Here the share of C replaced by Ge is varied until the density of Sn3C5 (P-43m) comes to 5.789 g/cm³, allowing 0.050 g/cm³ either way. Each run is a PBEsol calculation in GPAW 26.7.0. Only the following settings can be run: 0, 40, 60, 80 and 100 %.

At 40 % the result is 6.139 g/cm³. The value is above the target. With only one point the direction is unknown, so I tried 60 % next, which gives 5.920 g/cm³. Drawing a straight line through the last two points puts the target near 72 %. I used 80 %, the closest available setting, and got 5.787 g/cm³. That counts as a match for the target, and the search is finished after three runs.

To keep track, this table collects each run mentioned above in chronological order.

<table>
<tr><th>share replaced (%)</th><th>density (g/cm³)</th></tr>
<tr><td>40</td><td>6.139</td></tr>
<tr><td>60</td><td>5.920</td></tr>
<tr><td>80</td><td>5.787</td></tr>
</table>